# How the share of Te replaced by S can be chosen to give ZrTe2 (single layer) a set lattice parameter a

We now ask at which share of Te replaced by S the lattice parameter a of ZrTe2 (single layer) reaches 3.8043 Å, to within 0.0300 Å, and we answer this with calculations using SevenNet-l3i5 in SevenNet. In answering this, we are restricted to the settings at which a run can be made, namely 0, 33.3, 83.3 and 100 %.

Our first run is made at 100 % and returns 3.6959 Å. A value that is too low at an end of the range tells us which way to go, since settings exist on one side only. The next step is 33.3 %, and this run gives 3.8962 Å.

By a linear estimate from the last two runs, the target should lie at about 64 %. The run at 83.3 %, the nearest setting available, gives 3.7433 Å. The search ends without a setting that hits the target. The results for the neighbouring settings 33.3 % and 83.3 % bracket 3.8043 Å, but neither lies within the tolerance. Interpolating linearly between them, the target would be reached at about 63 %, while the closest actual result is that of 83.3 %, 3.7433 Å.